Target: minimum direct gap of 2.08 eV (tolerance 0.10 eV). Candidates: 8 crystals with the zinc-blende structure. Method: PBE0@PBE, GPAW, one candidate per run. Structure relaxation was carried out with r2SCAN prior to the calculations reported here. The following table lists the known mean atomic mass of each candidate.

```
candidate	mean atomic mass (u)
BN	12
GaN	42
SiC	20
ZnO	41
SiGe	50
AlAs	51
AlN	20
CdTe	120
```

Trend used for selection, valid for crystals with the zinc-blende structure: a higher mean atomic mass usually goes with a smaller minimum direct gap, according to earlier results.

First calculated: AlAs, with a minimum direct gap of 3.46 eV.

Above target. A candidate with a higher mean atomic mass is taken: CdTe, mean atomic mass = 120 u, giving 2.01 eV.

Search complete: this crystal meets 2.08 eV.